To find the biaxial strain in the (0001) plane that gives Al2Ga4PN5 (P3m1) a mean nearest-neighbour distance of 1.9817 Å (within 0.0007 Å), I ran a series of PBE calculations in VASP 6.6.1. Only the following settings can be run: -1.2, 0, +1.2 and +2.4 %.

The first calculation is at +2.4 % and yields 1.9838 Å.

So far the result is too high, and because stretching a crystal usually moves its atoms apart, the search moves to 0 %. That run gives 1.9775 Å.

From a straight line through the two most recent results, the target should be at about +1.6 %. The run at +1.2 %, as close as possible to that, gives 1.9815 Å.

That counts as a match for the target, and the search is finished after three runs.

To keep track, this table collects each run mentioned above in chronological order.

| strain (%) | mean nearest-neighbour distance (Å) |
|---|---|
| 2.4 | 1.9838 |
| 0 | 1.9775 |
| 1.2 | 1.9815 |